Target: a substitution energy of 2.20 eV, within 0.20 eV, among 14 indium-doped crystals. Each candidate is calculated in turn with PBEsol in the unnamed code. Each candidate's change in volume per atom, as obtained in earlier calculations, is given in the table.

| candidate | crystal structure | defect | change in volume (%) |
|---|---|---|---|
| ZnCu2GeTe4 | I-4 | In-doped, cell of 32 atoms | 2.253 |
| ZnAlGaSe4 | I-4 | In-doped, cell of 35 atoms | 1.034 |
| Zn3CdSe4 | P-43m | In-doped, cell of 32 atoms | 1.566 |
| Cs2TeCl6 | Fm-3m | In-doped, cell of 36 atoms | -1.453 |
| ZnCu2SiSe4 | Pmn2_1 | In-doped, cell of 32 atoms | 2.496 |
| MoN | P6_3mc | In-doped, cell of 32 atoms | 1.766 |
| ZrSiO4 | I4_1/a | In-doped, cell of 60 atoms | 2.366 |
| Ta2O5 | C2/c | In-doped, cell of 28 atoms | 2.733 |
| ZrGeO4 | P4/nbm | In-doped, cell of 24 atoms | 4.050 |
| Cd2HgS3 | Imm2 | In-doped, −0.75% biaxial strain in the (001) plane, cell of 30 atoms | 0.917 |
| ZnCdHgTe3 | P3m1 | In-doped, −2.4% biaxial strain in the (0001) plane, cell of 24 atoms | 1.217 |
| MgCu2SiS4 | Pmn2_1 | In-doped, cell of 32 atoms | 2.720 |
| SiGeSn2O8 | Imm2 | In-doped, cell of 48 atoms | 0.717 |
| Y3SnC | Pm-3m | In-doped, cell of 40 atoms | 0.194 |

For indium-doped crystals, earlier results show changes in volume per atom and substitution energies rising together in most cases, and the choice of candidates follows this. The search begins with In-doped ZrSiO4, at 6.45 eV. The value is above the target. A candidate with a smaller change in volume per atom, In-doped Y3SnC at 0.194 %, gives 0.52 eV. The last two results, joined by a straight line, point to a change in volume per atom of about 0.809 %. The nearest candidate left is In-doped SiGeSn2O8 (0.717 %), which gives 2.28 eV. This lies within tolerance, so this crystal is the one sought.